Among 15 crystals of space group Aem2, a crystal with a mean nearest-neighbour distance of 2.5175 Å, within 0.0300 Å, is sought. Each candidate is calculated in turn with MACE-MPA-0 using MACE.

Known values of mean atomic mass for all candidates are given below.

| candidate | mean atomic mass (u) |
|---|---|
| Ta3O2 | 115.0 |
| LaYMgO4 | 45.2 |
| CuAg2AsS4 | 60.3 |
| Mg2SiSnN4 | 31.4 |
| MgAg2SiS4 | 49.5 |
| CaCu2GeTe4 | 93.8 |
| CuInS2 | 60.6 |
| GaInCu2Se4 | 78.4 |
| GaInAs2 | 83.6 |
| In2CdTe2Se2 | 107.9 |
| WMoSi2Ge2 | 80.2 |
| Al2Ga2SbAs2P | 62.0 |
| ZnCdSn2Sb4 | 112.8 |
| InCuO | 64.8 |
| AlGa | 48.4 |

The choice of candidates follows a trend seen in earlier results for crystals of space group Aem2, where a higher mean atomic mass mostly goes with a larger mean nearest-neighbour distance. The calculation for MgAg2SiS4, chosen first, gives a mean nearest-neighbour distance of 2.2820 Å. With the result too low, the search turns to a higher mean atomic mass. GaInCu2Se4, with 78.4 u, gives 2.4455 Å. Linear estimation from the last two results places the target near a mean atomic mass of 91.1 u. The closest remaining candidate is CaCu2GeTe4, at 93.8 u, which gives 2.6633 Å. A straight line through the last two results puts the target at a mean atomic mass of about 83.5 u. Of the remaining candidates, GaInAs2 comes nearest (83.6 u) and gives 2.5412 Å. The result agrees with the target of 2.5175 Å within the tolerance. The search ends with this crystal.